At which share of Sn replaced by Pb does the band gap of Sn2SeS (single layer) reach 0.95 eV, within 0.02 eV? This section answers the question with LDA calculations in FLEUR. The structures were taken from an earlier relaxation with PBEsol. Calculations are available only at 0, 25, 50, 75 and 100 %.

The search starts at 100 %, where the result is 1.29 eV. A value that is too high at the extreme setting of the range leaves only one direction open. The search continued with 75 % and obtained 1.24 eV. The result approached the target but did not reach it. A further step to 25 % gives 1.04 eV. A linear estimate from the last two runs places the target near 2 %. The closest setting that can be used is 0 %, and it yields 0.95 eV. This satisfies the tolerance around the target 0.95 eV, and the search concludes after four runs.

The table below lists all runs described above in the order in which they were carried out.

```
share replaced (%)  band gap (eV)
100                          1.29
75                           1.24
25                           1.04
0                            0.95
```